# A search over crystals of the CdI2 type for a given minimum direct gap

Calculations with HSE06@PBE in GPAW 26.7.0 are used to identify which of 10 crystals of the CdI2 type has a minimum direct gap of 9.051 eV, to within 0.200 eV. They are done one candidate at a time. The crystal structures had been relaxed with PBE+D3(BJ) before these calculations.

The table below lists the candidates together with their mean atomic mass, which is already known.

| candidate | mean atomic mass (u) |
|---|---|
| SnS2 | 60.94 |
| MgI2 | 92.70 |
| BaCl2 | 69.41 |
| MgCl2 | 31.74 |
| ZrO2 | 41.07 |
| MgBr2 | 61.37 |
| PbI2 | 153.67 |
| MgF2 | 20.77 |
| BaI2 | 130.38 |
| CdI2 | 122.07 |

The choice is guided by earlier results for crystals of the CdI2 type, which show that those with a higher mean atomic mass mostly have a smaller minimum direct gap.

We begin with ZrO2, which gives 6.392 eV. Since the value lies below the target, MgF2 follows, with its lower mean atomic mass of 20.77 u. It yields 9.009 eV. This agrees with the target of 9.051 eV within the tolerance, which identifies the crystal sought after two runs.